Dependence of the electron affinity of KNaTe (Pnma) on thickness of a film with (001) faces

At which thickness of a film with (001) faces does the electron affinity of KNaTe (Pnma) reach 1.683 eV, within 0.020 eV? PBE calculations in VASP are used to find out. Runs are available only at 4.7, 9.4, 14.1 and 18.7 Å.

A first calculation at 4.7 Å yields 1.329 eV. A run at one limit of the range gave a value that is too low. The search can only move inward from there. Next comes 9.4 Å, with a result of 1.693 eV. This is within the tolerance, and the search ends.